**Screening crystals of two elements for a target longitudinal speed of sound**

Which of these 12 crystals of two elements has a longitudinal speed of sound of 7.9 km/s, within 0.1 km/s? I calculated the longitudinal speed of sound one candidate at a time with MACE-MPA-0 in MACE.

For each candidate, the volume per atom from earlier calculations is as follows.

| candidate | structure | volume per atom (Å³) |
|---|---|---|
| TiGa | P4/mmm | 15.71 |
| Ta2Mo3 | C2/m | 16.69 |
| AlNi | CsCl type | 12.00 |
| CoRh | WC type | 12.89 |
| KSb2 | cubic Laves | 32.31 |
| LuAl5 | P6/mmm | 18.92 |
| Ru3O8 | Cmmm | 11.22 |
| Nb3Al | R-3m | 17.61 |
| NbO2 | C2/m | 14.04 |
| NaIn2 | I4/mmm | 26.95 |
| Co3Te4 | Fd-3m | 21.07 |
| Zn2Al7 | P-31m | 16.29 |

For crystals of two elements, previous results show the longitudinal speed of sound is mostly lower where the volume per atom is larger. We use this to pick the next candidate.

I started with AlNi, which gives a longitudinal speed of sound of 6.7 km/s. The result is below the target, so the next candidate should have a smaller volume per atom. Ru3O8 has 11.22 Å³ and comes out at 7.9 km/s. This result fits, so this crystal is the answer and the search ends.